To see where the volume per atom of CsW2O6 (Fd-3m) comes to 14.67 Å³ within 0.04 Å³, I varied the biaxial strain in the (001) plane and calculated each case with PET-MAD-S 1.6 in UPET 0.3.1. I can't choose the setting freely. The runs can be done at -4.5, -3, -1.5 and 0 % and at no other values.

My first run, at 0 %, gave 15.26 Å³. The last result was too high, and since stretching a crystal usually gives it more volume, -3 % was the sensible next setting. That run gave 14.69 Å³. That falls within the tolerance, so I did not need further runs. It took two runs in all.